The aim is to find the biaxial strain in the (001) plane at which Co2Ni2RuSi10 (I4mm) has a density of 5.272 g/cm³ within 0.004 g/cm³, using PBEsol calculations in VASP 6.6.1. Runs are available only at -2.25, -1.5, -0.75 and 0 %.

We begin at 0 % and obtain 5.218 g/cm³. Because stretching a crystal usually lowers its density, a value that is too low calls for a move toward -1.5 %. That run gives 5.273 g/cm³.

The search is complete after two runs, since this value is within the tolerance. Linear interpolation between the runs places the exact value of 5.272 g/cm³ at about -1.473 %.